The question addressed was at what pressure the density of ScInN2 (R-3m) would be 6.598 g/cm³, with a tolerance of 0.010 g/cm³. It was answered by a series of SevenNet-l3i5 calculations in SevenNet 0.13.0. The calculations were restricted to 0, 2, 4, 6 and 8 GPa, and no other settings were available.

Starting at 0 GPa, the calculation gave a value of 6.317 g/cm³. The current value was too low, and because pressure raises the density, the search turned to the side this implied. At 2 GPa the result was 6.389 g/cm³. From a linear estimate based on the last two runs, the target was expected at about 7.8 GPa. The next run, at 8 GPa, gave 6.595 g/cm³. This value satisfied the tolerance set for the target, and the search finished after three runs in total.